For Ga4Te2SeS (single layer), the biaxial strain in its plane that brings the film height to 5.209 Å within 0.009 Å was sought through calculations with LDA in VASP 6.6.1. Calculations can be performed only at the following settings: -2.4, -1.2, 0, +1.2 and +2.4 %.

The search was begun at 0 %, where 5.119 Å was obtained.
As the value was too low and the direction of change was not yet known, a second run was made at −2.4 %. It gave 5.214 Å.
This result is within the tolerance, so the search was concluded.
By interpolation between the runs, a value of exactly 5.209 Å would be reached at about −2.27 %.